At which share of Se replaced by S does the bulk modulus of CdSe (zinc blende) come to 60.5 GPa, within 0.5 GPa? Calculations with PBEsol, run in GPAW, are used to answer this. The available settings are limited to 0, 25, 50, 75 and 100 %.

First, 0 % is tried, giving 51.0 GPa. An extreme setting was used first and produced a result below the target. Only one side of the range is left to search. 25 % gave 53.1 GPa. The direction was right, the step too short. The next run, at 50 %, gives 55.2 GPa. The last change moved toward the target without reaching it. At 75 %, further along, 57.6 GPa is obtained. The step went the right way and fell short, so 100 % is tried next. It gives 60.2 GPa. This is close enough to the target. The search was completed in five runs.